## Matching a wanted minimum direct gap with one of the crystals of four elements

The task: among 11 crystals of four elements, find one with a minimum direct gap of 3.2 eV, within 0.1 eV. Each candidate takes a PBE calculation in VASP, run one after another.

We start from the formation energy values of the candidates, which come from earlier calculations:

```
candidate    structure  formation energy (eV/atom)
YAlInN3           I4mm                     -0.6694
GaPb2SbO6       P4/mmm                     -1.3433
CsRbHfCl6        F-43m                     -2.0469
Ga2Cd3SnO8          Cm                     -1.4239
Y2AlInN4         I-4m2                     -0.9196
ZnCd3Te2Se2         Cm                     -0.5280
Mg3PbTe2Se2        R3m                     -0.8498
ZrHf2SiSe8          Cm                     -0.9029
MgZn3HgS5          R3m                     -0.7642
KSn2BiO6          Pmm2                     -1.5017
BaSrAs4O12        P2/m                     -1.7535
```

Earlier results for crystals of four elements show that those with a higher formation energy mostly have a smaller minimum direct gap. We use this to guide the choice. We start with ZnCd3Te2Se2. Its minimum direct gap comes out as 0.4 eV. Since the value is too low, the next candidate has a lower formation energy: BaSrAs4O12 with -1.7535 eV/atom, giving 3.2 eV. This is the crystal we were looking for.